## Crystals of space group I-4 that contain oxygen with a desired minimum direct gap

The target is a minimum direct gap of 2.0 eV within 0.2 eV. Candidates are 12 crystals of space group I-4 that contain oxygen, calculated successively with PBEsol in GPAW. The underlying crystal structures were obtained by relaxation with PBE.

Known values of mean atomic mass for all candidates are given below.

```
candidate   mean atomic mass (u)
ZrGeSn2O8                  44.11
SrCaTiSnO6                 39.03
SiGeSn2O8                  38.84
ZnSO4                      26.91
ScPO4                      23.32
ZrHfSiGeO8                 41.54
CaTiSnPbO6                 50.98
ZrHfGe2O8                  45.25
InAgMo2O8                  45.22
SiCO4                      17.35
ZrHfSn2O8                  52.93
ZrHfSi2O8                  37.82
```

Among crystals of space group I-4 that contain oxygen, a higher mean atomic mass has mostly gone with a smaller minimum direct gap in earlier results, and this guides the search.

First, SrCaTiSnO6 is calculated: 2.8 eV. Too high. A higher mean atomic mass is needed, so ZrGeSn2O8 (mean atomic mass 44.11 u) is calculated, giving 1.9 eV. With this result, the crystal matching 2.0 eV is found.